**Pressure and the band gap of KLiTe (P4/nmm)**

For KLiTe (P4/nmm), the question is which pressure gives a band gap of 2.58 eV within 0.03 eV. Each run is a PBEsol calculation in Quantum ESPRESSO 7.5. Calculations are available only at 0, 1, 2 and 4 GPa.

Starting at 0 GPa, the run gives 2.49 eV.

A value below the target at the end of the range leaves only one direction open. The run with 1 GPa comes next and gives 2.65 eV.

Settings 0 GPa and 1 GPa are adjacent and their results enclose the target of 2.58 eV. Neither lies within the tolerance, so the search ends without a match. The nearest result is 2.65 eV, from 1 GPa. Interpolating linearly gives about 0.6 GPa.